This workflow searches for the share of Al replaced by Co that brings the bulk modulus of Al (fcc) to 238.96 GPa (tolerance 9.00 GPa). Each run is an LDA calculation in GPAW. The workflow supports runs at the following settings only: 0, 25, 50, 75 and 100 %.

At 0 %, the initial run yields 83.38 GPa. With the first run at the limit of the range giving too low a value, the remaining settings all lie on one side of it. Of these, 25 % is taken next. The result is 143.63 GPa.

Drawing a straight line through the two most recent points suggests about 65 %. The closest setting that can be used is 75 %, yielding 238.68 GPa. This meets the target of 238.96 GPa within the tolerance, which concludes the search.